You wanted to know what pressure brings the band gap of GePbO2 (Cm) to 1.425 eV, give or take 0.009 eV. I ran rev-vdW-DF2 calculations in VASP to find out. I should mention that I'm limited to 0, 0.5, 1 and 2 GPa, and runs at any other setting aren't possible.

I started at 2 GPa, which gave 1.357 eV. The first run used a setting at one end of the range, and its result was too low. That leaves only the settings on one side, so I tried 0.5 GPa next, which gave 1.458 eV. A linear estimate from the last two points puts the target at roughly 0.99 GPa, so the next run was at 1 GPa, the closest available setting, giving 1.421 eV. That falls within the tolerance, so no further runs were needed.